### Finding the pressure at which CdSnO2 (P2_1/m) reaches a target band gap

To locate the pressure at which CdSnO2 (P2_1/m) attains a band gap of 0.89 eV within 0.03 eV, we performed HSE06@PBE calculations in GPAW 26.7.0 at several settings. The geometries entering the calculations had been obtained earlier by relaxation with PBE+D3(BJ). Within the present set of calculations, the setting can take only the values 0, 3, 6, 9 and 12 GPa, and values in between are not accessible.

A first calculation at 6 GPa gives a value of 0.70 eV.

The result lies below the target. One run alone does not reveal the direction in which to move, so we try 0 GPa next and obtain 1.11 eV.

A straight line through the last two runs reaches the target at about 3.2 GPa. The nearest available setting is 3 GPa, and there the calculation gives 0.90 eV.

Since this falls inside the tolerance, the search ends, after three runs in total.